Among 11 crystals that contain aluminium, we seek a minimum direct gap of 0.86 eV, within 0.10 eV. Each trial is one G0W0@LDA calculation in ABINIT. A separate method, PBE, was used to relax the structures first.

The mean atomic mass of each candidate is already known:

| candidate | mean atomic mass (u) |
|---|---|
| Al2AsP (P3m1) | 40 |
| NbAlO4 (P-4m2) | 31 |
| AlInP2 (R3m) | 51 |
| Al2InAs3 (P3m1) | 66 |
| AlP (wurtzite) | 29 |
| AlN (rock salt) | 20 |
| Al2CS (P3m1) | 25 |
| AlB2SbP2 (P3m1) | 39 |
| Al2InP3 (P3m1) | 44 |
| TaMnAlRh (F-43m) | 91 |
| YAlN2 (P4/mmm) | 36 |

Earlier results for crystals that contain aluminium show mean atomic mass and minimum direct gap mostly moving in opposite directions: a higher mean atomic mass, a smaller minimum direct gap. The next candidate is chosen accordingly.

First, AlInP2. Its minimum direct gap comes out as 2.06 eV. This is too high, so a crystal with a higher mean atomic mass comes next: Al2InAs3, with a mean atomic mass of 66 u. It gives 0.92 eV. The search ends here: this crystal is the one sought, after two runs.